Target: ionisation energy of LiBO2 (I-42d) equal to 6.31 eV, within 0.02 eV. The thickness of a film with (110) faces needed is found from PBEsol+D3 calculations in GPAW 26.7.0. The calculations used structures previously relaxed with PBE. Runs are possible only at the following settings: 4.5, 6, 7.4 and 8.9 Å.

Starting at 8.9 Å, a value of 6.39 eV is found.

6 Å was chosen next, because the first run, made at one end of the range, had given a value that was too high and left settings on only one side. It gave 6.30 eV. This meets the target of 6.31 eV within the tolerance. No further runs were made.